**Tuning the band gap of ScAlGa2N4 (R3m) by biaxial strain in the (0001) plane**

This search finds the biaxial strain in the (0001) plane that brings the band gap of ScAlGa2N4 (R3m) to 1.169 eV, with a tolerance of 0.007 eV. All runs were done with vdW-DF in SIESTA. For this question, the choice is limited to -0.8, 0, +0.8 and +1.6 %, since those are the only settings at which runs are possible.

At 0 %, the result is 1.219 eV. That is too high, and a single run does not tell us which way to move. A second run at +1.6 % gives 1.108 eV. The last two runs suggest, by a straight line, a setting of about +0.72 %. At +0.8 %, the closest available, the result is 1.171 eV. This is acceptably close to the target of 1.169 eV, so the search is complete.